The task is to find, among 12 crystals that contain silicon, a crystal whose minimum direct gap lies within 0.200 eV of 1.703 eV. Candidates are calculated one after the other with SCAN in VASP 6.6.1.

For each candidate, the mean nearest-neighbour distance is already known from earlier calculations and is given below.

| candidate | structure | mean nearest-neighbour distance (Å) |
|---|---|---|
| Hf2Si3C5 | P3m1 | 1.9483 |
| SiC | zinc blende | 1.8846 |
| ZrSiO4 | Pmn2_1 | 1.8564 |
| Si5Ge | P-3m1 | 2.3611 |
| HfSiGeO6 | P2 | 1.6908 |
| Mg2Si | antifluorite | 2.7333 |
| BaAlSiH | P3m1 | 2.1423 |
| Si3GeSnC3 | C2 | 1.9866 |
| Si5GeSn2 | Cmm2 | 2.4380 |
| SiGe2 | C2/m | 2.3832 |
| TiSiO4 | F-43m | 1.6459 |
| MgSiN2 | I-42d | 1.8321 |

Since earlier results for crystals that contain silicon show that those with a larger mean nearest-neighbour distance mostly have a smaller minimum direct gap, the mean nearest-neighbour distance of each candidate offered a guide to where its minimum direct gap would lie. The search starts with Si5GeSn2, which gives a minimum direct gap of 0.366 eV. The result lies below the target. The next candidate therefore has a smaller mean nearest-neighbour distance: BaAlSiH, at 2.1423 Å, which gives 1.407 eV. The last two results, joined by a straight line, point to a mean nearest-neighbour distance of about 2.0582 Å. Running Si3GeSnC3 (1.9866 Å), the nearest remaining, gives 0.653 eV. With Si3GeSnC3, the result moved in the wrong direction, so the mean nearest-neighbour distance does not fully determine the outcome. The search continues from here. With the value too low, a candidate with a smaller mean nearest-neighbour distance follows. MgSiN2, whose mean nearest-neighbour distance is 1.8321 Å, gives 4.263 eV. According to a straight line through the last two results, a mean nearest-neighbour distance of about 1.9417 Å should meet the target. The closest of the remaining crystals is Hf2Si3C5, with 1.9483 Å, which gives 1.693 eV. This crystal is the one that was looked for, and the search ends after five runs.